**A worked example: the minimum optical phonon frequency of SrTiO3 (cubic perovskite) as a function of the pressure**

In this example, the question is at which pressure the minimum optical phonon frequency of SrTiO3 (cubic perovskite) reaches 176.4 cm⁻¹, within 0.5 cm⁻¹. To answer it, we run calculations with rigid-ion Morse in LAMMPS. In this tutorial, the only settings we can run are 0, 1.5, 3 and 4.5 GPa.

To begin, a run at 0 GPa yields 169.3 cm⁻¹. Because we started at an extreme setting and the result was too low, there is only one direction left to go. Next comes 1.5 GPa, which gives 172.8 cm⁻¹. Next, we draw a straight line through the last two points. It meets the target near 3.0 GPa, so we run at 3 GPa, the closest setting, and get 176.1 cm⁻¹. That is within the tolerance of the target, so the search is finished.